The share of Al replaced by Ga that gives Al4Te2SeS (single layer) a chosen film height

The task is to find a share of Al replaced by Ga for Al4Te2SeS (single layer). At that share of Al replaced by Ga, the film height should be 4.99 Å, within 0.01 Å. Calculations with PBEsol in GPAW answer this. The settings at which a calculation may be performed are restricted to 0, 25, 50, 75 and 100 %.

The first run is at 0 %. It gives 5.08 Å.

The first value was too high. It came from a setting at the end of the range. Every other setting lies on the same side. We try 25 % and get 5.06 Å.

The value moved toward the target. It did not reach it. A run at 50 %, further in the same direction, gives 4.99 Å.

This result is within the tolerance. In total the search used three runs.

The next table gathers the runs. Each row is one run, in the order it was made.

| share replaced (%) | height (Å) |
|---|---|
| 0 | 5.08 |
| 25 | 5.06 |
| 50 | 4.99 |